## Finding the pressure at which ScGaIn2N4 (P3m1) has a given maximum zone-centre phonon frequency without LO shift

The task is to find the pressure at which ScGaIn2N4 (P3m1) has a maximum zone-centre phonon frequency without LO shift of 674.7 cm⁻¹. A deviation of 3.0 cm⁻¹ is allowed. Each run is a calculation with PBE, done in VASP. Only the following settings can be computed: 0, 2.5, 5, 7.5 and 10 GPa.

Start with 0 GPa. The calculation returns 646.1 cm⁻¹. Since the first run sits at the end of the range and gives a value that is too low, only one direction is open. We try 2.5 GPa. This gives 660.4 cm⁻¹. Draw a straight line through the last two results. It meets the target near 5.0 GPa. We run at 5 GPa, the closest setting. The result is 673.5 cm⁻¹. That is within the tolerance, and no further run is needed.